Minimum direct gap of CsF (rock salt) as a function of biaxial strain in the (001) plane

The question addressed here is which biaxial strain in the (001) plane gives CsF (rock salt) a minimum direct gap of 8.571 eV, with a tolerance of 0.020 eV. The answer is obtained from G0W0@PBEsol calculations in VASP 6.6.1. The crystal structures used in these calculations had previously been relaxed with PBEsol. Calculations are available only at the following settings: 0, +1.5, +3 and +4.5 %.

The first run, at 0 %, gives 8.623 eV. With the first run placed at the limit of the range and its value above the target, the choice of direction is fixed. The workflow proceeds to +3 %, for which the result is 8.470 eV. On a linear estimate from the last two runs, the target lies near +1.0 %. The closest setting available is +1.5 %, and the result there is 8.558 eV. This value agrees with the target of 8.571 eV within the tolerance, so no further run is required.